Problem: which of 10 crystals that contain indium has a minimum direct gap of 0.736 eV, within 0.020 eV? The minimum direct gap is calculated for one candidate at a time with PBE in FLEUR MaX-R8.1. Structural relaxation was not part of these runs: it had been done before with PBE+D3(BJ). We start from the mean atomic mass, which is known for all candidates:

| candidate | mean atomic mass (u) |
|---|---|
| LiInNCl (R3m) | 42.8 |
| InTe (P-6m2) | 121.2 |
| In2SeS (P-6m2) | 85.2 |
| In2SeS (P-3m1) | 85.2 |
| GaInSe2 (P-6m2) | 85.6 |
| InSe (P-6m2) | 96.9 |
| ScInTeSe2 (R3m) | 89.1 |
| InCuBr4 (C2/m) | 83.0 |
| In2SeS (R3m) | 85.2 |
| InS (R3m) | 73.4 |

Earlier results for crystals that contain indium show that those with a higher mean atomic mass mostly have a smaller minimum direct gap. This guides the choice of the next candidate. A first calculation on LiInNCl returns 1.090 eV. Too high, then. Next is InS, whose mean atomic mass of 73.4 u is higher, and it yields 0.737 eV. Here we have found the crystal in question, and no further run is needed.